Candidates among crystals of four elements for a wanted effective hole mass

Here is how I searched 13 crystals of four elements for an effective hole mass of 0.249 mₑ, within 0.040 mₑ. The runs used optB88-vdW in SIESTA, one candidate at a time. The structures were relaxed with r2SCAN before these calculations. Here is the minimum direct gap of each candidate from earlier calculations.

| candidate | structure | minimum direct gap (eV) |
|---|---|---|
| CdSi2SnO6 | C2/c | 3.2 |
| Y2Sc2InN5 | C2/m | 1.3 |
| HfSi2GeO8 | P3 | 4.8 |
| YScInN3 | C2/m | 1.1 |
| YScBN3 | C2/m | 0.8 |
| ZnAlGaS4 | I-4 | 3.1 |
| Sr2HfPbO6 | Fm-3m | 2.5 |
| Cd3TeSeS | Imm2 | 0.5 |
| YScGaN3 | C2/m | 1.1 |
| Y6ScInN8 | C2/m | 0.7 |
| SrTiAl2O6 | R32 | 1.9 |
| YScAlN3 | C2/m | 1.2 |
| Sc2Al2InN5 | C2/m | 2.0 |

Earlier results help here. For crystals of four elements, those with a larger minimum direct gap mostly show a larger effective hole mass. So the minimum direct gap guides the search.

1. I started with SrTiAl2O6, which gave 1.323 mₑ.
2. That is too high, so I picked a crystal with a smaller minimum direct gap: Cd3TeSeS, at 0.5 eV. It gave 0.160 mₑ.
3. A linear estimate from the last two results points to a minimum direct gap near 0.6 eV. The closest remaining candidate is Y6ScInN8 (0.7 eV). The result was 0.515 mₑ.

I stopped the search after three runs. We were aiming at 0.249 mₑ, and the crystal did not turn up. From the results and the search rule, its minimum direct gap should be between 0.5 eV and 0.7 eV. There is no untried candidate in that range. The nearest result was for Cd3TeSeS, at 0.160 mₑ.